Tuning the lattice parameter c of AgAuPd6Sn4 (P-3m1) by pressure

Using Quantum ESPRESSO 7.5 with PBE, we search for the pressure giving AgAuPd6Sn4 (P-3m1) a lattice parameter c of 11.454 Å, within 0.010 Å. We can run at 0, 1.5, 3 and 6 GPa only.

We start at 0 GPa and obtain 11.544 Å. Next comes 3 GPa, chosen because pressure usually shortens the lattice parameters and the value so far is too high. This run gives 11.435 Å.

The target lies between the results at 0 GPa and 3 GPa, so the next run is at 1.5 GPa. It gives 11.487 Å. No setting reaches the target. 1.5 GPa and 3 GPa are neighbours, and 11.454 Å lies between their results, yet neither falls within the tolerance. The closest is 3 GPa, with 11.435 Å, and a straight line between the two results meets the target at about 2.5 GPa.